Which of 11 crystals that contain iodine has a maximum zone-centre phonon frequency without LO shift of 258.96 cm⁻¹, within 6.00 cm⁻¹? The maximum zone-centre phonon frequency without LO shift is calculated for one candidate at a time. The calculations use LDA in CP2K 2026.2.

For each candidate, the bulk modulus has already been calculated. The values are collected below.

| candidate | bulk modulus (GPa) |
|---|---|
| GaCuI4 (C2/m) | 23 |
| Cd2AsI (P3m1) | 32 |
| LaSc2S4I (P4/mmm) | 59 |
| In2IBr (Amm2) | 25 |
| InI (Cmcm) | 25 |
| AgBiSbI (R3m) | 41 |
| AsTeI (P3m1) | 29 |
| AgBiAsI (R3m) | 49 |
| CdPbI4 (P3m1) | 18 |
| LaYGeI2 (R3m) | 28 |
| CdHgI4 (P-4m2) | 17 |

Among crystals that contain iodine, a higher bulk modulus mostly goes with a higher maximum zone-centre phonon frequency without LO shift. Earlier results show this. We use it to pick the next candidate.

First comes LaSc2S4I. Its result is 331.00 cm⁻¹. Too high. The next candidate needs a lower bulk modulus. That is AgBiSbI, at 41 GPa. Its result is 155.22 cm⁻¹. A linear estimate points to a bulk modulus of roughly 52 GPa. Of the remaining crystals, AgBiAsI is closest, with 49 GPa. The calculation gives 181.21 cm⁻¹. The search ends here without a match. The results so far and the guiding rule place the wanted bulk modulus between 49 GPa and 59 GPa. No untried candidate falls in that range. The closest result came from LaSc2S4I, with 331.00 cm⁻¹.